Setting the elastic constant C44 of InAlN2 (R3m) through the biaxial strain in the (0001) plane

Calculations with PBEsol in Quantum ESPRESSO 7.5 are used to find at which biaxial strain in the (0001) plane the elastic constant C44 of InAlN2 (R3m) comes to 54.71 GPa, within 0.50 GPa. The choice of setting is limited to -3, -1.5, 0, +1.5 and +3 %.

A first calculation at 0 % yields 61.21 GPa. The result exceeds the target. With one point the direction is unknown, so we try +3 %, which gives 65.20 GPa.

The direction was wrong. At -1.5 %, on the other side, the result is 58.26 GPa. Drawing a straight line through the last two results gives about -3.8 %. At -3 %, the nearest setting, the result is 54.62 GPa. The result meets the target of 54.71 GPa within the tolerance. The search ends after four runs.

The following table gives every run in sequence.

| strain (%) | C44 (GPa) |
|---|---|
| 0 | 61.21 |
| 3 | 65.20 |
| -1.5 | 58.26 |
| -3 | 54.62 |